For Sc2TeSe2 (single layer), the question is which biaxial strain in its plane yields a minimum direct gap of 1.074 eV, within 0.006 eV. The answer is sought through PBE calculations performed with FLEUR MaX-R8.1. Calculations are available only at the following settings: -1.5, -0.75, 0, +0.75 and +1.5 %.

A first calculation is made at 0 %, with the result 1.103 eV.

Being too high, the result calls for a second run to establish the direction. At +0.75 %, the value is 1.132 eV.

From the last two runs, a linear estimate puts the target at approximately -0.75 %. The nearest setting that can be used is -0.75 %, which gives 1.073 eV.

The value is sufficiently close to the target of 1.074 eV, and the search is complete after three runs.

Table of all runs, listed in the order of execution:

```
strain (%)  minimum direct gap (eV)
0                             1.103
0.75                          1.132
-0.75                         1.073
```